Candidates from crystals that contain tungsten with a target Fermi velocity

Among 13 crystals that contain tungsten, a Fermi velocity of 7.94 ×10⁵ m/s (tolerance 0.20 ×10⁵ m/s) is sought. Each candidate is calculated in turn with PBE using GPAW 26.7.0. Before these calculations, all structures were relaxed with PBEsol. Each candidate's mean atomic mass is available in advance, as listed here.

```
candidate         mean atomic mass (u)
ZrWN2 (P-3m1)                    75.77
W2Mo (CdI2 type)                154.54
TiW (Cmmm)                      115.85
NbWC (P3m1)                      96.25
NbW (R-3m)                      138.37
HfWSnC (R3m)                    123.26
HfWSiC (R3m)                    100.61
VWN2 (Pmm2)                      65.70
VWC2 (Pmm2)                      64.70
NbWC2 (P4/mmm)                   75.19
TaWC2 (Pmm2)                     97.20
NbW (CsCl type)                 138.37
WSi2 (P4/mmm)                    80.00
```

Trend from earlier results, limited to crystals that contain tungsten: higher mean atomic mass, mostly higher Fermi velocity. Candidates are picked accordingly.

For VWC2, the first candidate, the Fermi velocity comes out as 2.94 ×10⁵ m/s. The value is below the target, so NbW (R-3m) comes next. Its mean atomic mass, 138.37 u, is higher, and its result is 4.89 ×10⁵ m/s. This is too low, so the next candidate has a higher mean atomic mass: W2Mo, with 154.54 u. It gives 7.90 ×10⁵ m/s. This is the crystal that was looked for, after three runs.